Finding a wanted minimum optical phonon frequency among crystals of space group P3m1

The question is which of 9 crystals of space group P3m1 has a minimum optical phonon frequency of 80 cm⁻¹, within 2 cm⁻¹. I calculated the minimum optical phonon frequency for one candidate at a time, with r2SCAN in the unnamed code.

Each candidate's mean nearest-neighbour distance is known from earlier calculations, as follows:

| candidate | mean nearest-neighbour distance (Å) |
|---|---|
| LiCuBrCl | 2.3844 |
| InSbAsN | 2.3462 |
| ZnHgTeSe | 2.6093 |
| TiAl2W3C2 | 2.2737 |
| Zn3CdSe4 | 2.4754 |
| Cd2TeS | 2.6220 |
| Cd3HgS4 | 2.5484 |
| Zn4TeSe2S | 2.4362 |
| Si7SnC8 | 1.8946 |

Earlier results for crystals of space group P3m1 show that those with a larger mean nearest-neighbour distance mostly have a lower minimum optical phonon frequency. I used that to choose among the candidates.

I started with ZnHgTeSe, which gives 24 cm⁻¹. That is too low. So the next candidate has a smaller mean nearest-neighbour distance: Si7SnC8, at 1.8946 Å. It gives 81 cm⁻¹. That settles it, after two runs in total.